### Adjustment of biaxial strain in the (001) plane to obtain a prescribed density for MnGaCu2Te4 (I-4)

For MnGaCu2Te4 (I-4), the biaxial strain in the (001) plane is varied until the density comes within 0.01 g/cm³ of 6.05 g/cm³, with each setting calculated in the unnamed code at the PBEsol level. Runs are restricted to the settings -1.6, -0.8, 0, +0.8 and +1.6 %.

The search is started at +0.8 %, where 5.96 g/cm³ is found. The value obtained so far is too low. Since stretching a crystal usually lowers its density, the next run is made with -0.8 %, which gives 6.02 g/cm³.

From a linear estimate based on the last two results, the target is expected near -1.60 %. The closest setting that can be used is -1.6 %, where 6.05 g/cm³ is obtained. The target is thereby met within the tolerance, so no further runs are made.